The question: at which pressure does the lattice parameter c of AgAuPd6Sn4 (P-3m1) reach 11.5277 Å, within 0.0100 Å? We answer it with PBE calculations in VASP 6.6.1. Only 0, 1.5, 3 and 6 GPa can be used as settings.

We start at 0 GPa. The result is 11.5528 Å. The current result is too high. We know that pressure usually shortens the lattice parameters. So we move to 3 GPa. The result there is 11.4435 Å. Between 0 GPa and 3 GPa the value passes the target. The next run, at 1.5 GPa, gives 11.4945 Å. The neighbours 0 GPa and 1.5 GPa enclose the target of 11.5277 Å. Still, neither result is within the tolerance. The best available setting is 0 GPa, with 11.5528 Å. A linear estimate places the target at roughly 0.6 GPa.

Below are all the runs from above. They appear in the order in which they were made.

```
pressure (GPa)    c (Å)
0               11.5528
3               11.4435
1.5             11.4945
```